Searching among tin-doped crystals for a given substitution energy

To find a substitution energy of 0.862 eV, within 0.200 eV, among 11 tin-doped crystals, we calculate the substitution energy of single candidates in turn, with PET-OMat-S+D3(BJ) in UPET. For each candidate, the table lists the change in volume per atom from earlier calculations.

```json
[
  {"candidate": "GaAgTe2", "crystal structure": "I-42d", "defect": "Sn-doped, cell of 32 atoms", "change in volume (%)": 1.798},
  {"candidate": "AlIn5Sb2P4", "crystal structure": "P3m1", "defect": "Sn-doped, cell of 36 atoms", "change in volume (%)": -0.393},
  {"candidate": "MgAlInO4", "crystal structure": "R3m", "defect": "Sn-doped, cell of 28 atoms", "change in volume (%)": 4.454},
  {"candidate": "SiGe", "crystal structure": "P3m1", "defect": "Sn-doped, cell of 36 atoms", "change in volume (%)": 1.391},
  {"candidate": "GeC7", "crystal structure": "P-43m", "defect": "Sn-doped, cell of 64 atoms", "change in volume (%)": 1.448},
  {"candidate": "ZrSe2", "crystal structure": "CdI2 type", "defect": "Sn-doped, cell of 27 atoms", "change in volume (%)": 0.917},
  {"candidate": "Sb2TeSeS", "crystal structure": "R3m", "defect": "Sn-doped, cell of 35 atoms", "change in volume (%)": -0.750},
  {"candidate": "AlInP2", "crystal structure": "Cm", "defect": "Sn-doped, cell of 32 atoms", "change in volume (%)": 1.368},
  {"candidate": "BiSbSe3", "crystal structure": "R3m", "defect": "Sn-doped, cell of 35 atoms", "change in volume (%)": -0.287},
  {"candidate": "CdTe", "crystal structure": "wurtzite", "defect": "Sn-doped, cell of 36 atoms", "change in volume (%)": 0.260},
  {"candidate": "BiSbS2I2", "crystal structure": "Pmc2_1", "defect": "Sn-doped, cell of 24 atoms", "change in volume (%)": -0.442}
]
```

Earlier results for tin-doped crystals show that those with a larger change in volume per atom mostly have a higher substitution energy. We use this to guide the choice.

1. We begin with Sn-doped SiGe, for which the calculation gives 0.421 eV.
2. The result is below the target. We therefore try Sn-doped GaAgTe2, with a larger change in volume per atom of 1.798 %, and obtain 0.834 eV.

The search is finished, since this crystal comes close enough to 0.862 eV. It took two runs.